Locating the strain along [001] under uniaxial stress at which Al3As2PO12 (C2) attains a prescribed volume per atom

We ask what strain along [001] under uniaxial stress brings the volume per atom of Al3As2PO12 (C2) to 14.19 Å³, allowing a deviation of 0.01 Å³. The answer is sought through calculations with PBE in VASP. The search is confined to the settings -1.6, -0.8, 0, +0.8 and +1.6 %, since these are the only ones at which a run can be made.

Starting at 0 %, one obtains 14.31 Å³. It is known that stretching a crystal usually gives it more volume. With the current value too high, this fixes the side on which the search must continue, and the run with -0.8 % returned 14.25 Å³.

Taking the last two results as lying on a straight line gives an estimate of about -1.60 % for the target. The closest setting available is -1.6 %, where the calculation gives 14.19 Å³. With this value inside the tolerance, the search comes to an end.